**A target volume per atom for SiSn (Pmma): search over the biaxial strain in the (100) plane**

The task is set for SiSn (Pmma). At which biaxial strain in the (100) plane does its volume per atom come to 25.42 Å³, within 0.06 Å³? Calculations with PBEsol in GPAW 26.7.0 are used to answer this. The runs are limited to -3.6, -2.4, -1.2 and 0 %.

A first run at 0 % gives 26.63 Å³. The present value is too high. The side to search is set by a known relation: stretching a crystal usually gives it more volume. Accordingly -1.2 % is used. It yields 26.18 Å³. From a linear estimate, the target is expected near -3.2 %. So -3.6 % is used, as the closest setting. The result is 25.42 Å³. This lies within the tolerance of the target. The search is finished after three runs.